# Band gap of crystals that contain gallium: search for a target value

The search looks among 13 crystals that contain gallium for one with a band gap of 1.248 eV, within 0.070 eV. Candidates are calculated one by one with r2SCAN+D3(BJ) in VASP. The crystal structures were relaxed beforehand with LDA.

The mean atomic mass is already known for each candidate:

| candidate | structure | mean atomic mass (u) |
|---|---|---|
| La2GaInAg4 | R-3m | 111.7 |
| AlGa3P4 | Cm | 45.0 |
| Al3GaAsP3 | R3m | 39.8 |
| Ga3AlN4 | Cm | 36.5 |
| AlGa3SbN3 | Pmm2 | 50.0 |
| Ga2AsP | P-4m2 | 61.3 |
| AlGa3Sb4 | Cm | 90.4 |
| Ga3In2AuSb6 | P3m1 | 113.9 |
| GaInSbAs | R3m | 95.3 |
| AlGa3SbAs3 | Pmm2 | 72.8 |
| La2GaAg4Pb | R-3m | 123.3 |
| Ga3In2BSb6 | P3m1 | 98.3 |
| AlGa3SbP3 | Pmm2 | 56.4 |

Among crystals that contain gallium, a higher mean atomic mass has mostly gone with a smaller band gap in earlier results. The search uses this to pick the next candidate.

For GaInSbAs, the first candidate, the band gap comes out as 0.000 eV.

Since the value is below the target, Ga2AsP is chosen for its lower mean atomic mass of 61.3 u. Its result is 1.470 eV.

A straight line through the last two points suggests a mean atomic mass of about 66.4 u, so AlGa3SbAs3, with 72.8 u, is next. It gives 0.887 eV.

The results so far and the rule guiding the search place the wanted crystal at a mean atomic mass between 61.3 u and 72.8 u. No untried candidate falls in this range. The closest result was that of Ga2AsP, at 1.470 eV.